## Searching films that contain silicon for a target ionisation energy

The aim is an ionisation energy of 4.50 eV, within 0.10 eV, among 14 films that contain silicon. Each candidate gets its own r2SCAN calculation in VASP. From earlier runs, the band gap of each candidate is as follows.

| candidate | crystal structure | film | band gap (eV) |
|---|---|---|---|
| Si2Sn(100) | I-4m2 | 8.2 Å, H-capped | 1.0 |
| Cu2SiSeS2(010) | Imm2 | 11.0 Å | 0.6 |
| Si3Ge2Sn(11-20) | P3m1 | 4.0 Å, H-capped | 2.3 |
| CaLi2SiO4(100) | I-42m | 5.0 Å | 4.0 |
| ThSiO4(110) | I4_1/amd | 5.0 Å | 4.4 |
| SiGeSn(11-20) | P3m1 | 8.3 Å, H-capped | 1.3 |
| TiSiO4(010) | Cmmm | 6.3 Å | 1.8 |
| SiGe4(100) | C2/m | 11.5 Å, H-capped | 1.3 |
| MgSiN2(010) | Pna2_1 | 6.5 Å | 3.2 |
| Rb2SiF6(110) | Fm-3m | 11.9 Å | 7.7 |
| CuSi2N3(110) | Cmc2_1 | 9.5 Å | 2.4 |
| BaMgSi(100) | P4/nmm | 4.6 Å | 0.5 |
| SiGe(10-10) | wurtzite | 13.6 Å, H-capped | 0.9 |
| Al2SiGeO7(010) | Cm | 11.8 Å | 3.6 |

Among films that contain silicon, a larger band gap has mostly gone with a higher ionisation energy in earlier results, so the choice is made with that in mind. First candidate: SiGeSn(11-20), with an ionisation energy of 4.64 eV. Above target, so the next pick is Si2Sn(100), whose band gap, 1.0 eV, is smaller. Result: 4.62 eV. The result lies above the target, so the search moves to a smaller band gap. SiGe(10-10), at 0.9 eV, gives 4.44 eV. Found it. This crystal meets the tolerance after three runs.